Here we search 10 crystals of three elements for one with a minimum direct gap of 1.279 eV, with a tolerance of 0.030 eV. Each step is an HSEsol calculation in the unnamed plane-wave code for a single candidate. Before these calculations, the crystal structures had been relaxed with a different method, rVV10.

Before starting, it helps to list what we already know: the mean atomic mass of every candidate.

```
candidate	structure	mean atomic mass (u)
AlB2As3	Amm2	46
WMo3S8	P-6m2	61
WMo3Se8	P-6m2	92
GeSnSe2	Pmc2_1	87
HfPdS4	P2/m	69
CdSnO2	P4/nmm	66
WMo3Te8	P-6m2	124
NiPS3	C2/m	37
Sc2Ge2O5	P-3m1	35
WMoTe4	P-6m2	132
```

Earlier results for crystals of three elements show that those with a higher mean atomic mass mostly have a smaller minimum direct gap. We can use this to guide our choice. To begin, we take CdSnO2, which gives 1.935 eV. To bring the value down toward the target, we try WMo3Te8, with a higher mean atomic mass of 124 u. The result is 1.275 eV. This is within the tolerance of the target, so this crystal is the one we were looking for.